Task: find the biaxial strain in the (001) plane at which the volume per atom of TaSiGe (I4mm) reaches 15.443 Å³, within 0.030 Å³. Calculations use PBE in GPAW. The run grid is fixed at -0.75, 0, +0.75 and +1.5 %. Points between these settings cannot be run.

Run 1 at 0 % gives 15.629 Å³. The last result was too high. The next step follows because stretching a crystal usually gives it more volume. It is -0.75 %, which gives 15.450 Å³. The result is close enough to 15.443 Å³. The search ends here, after two runs.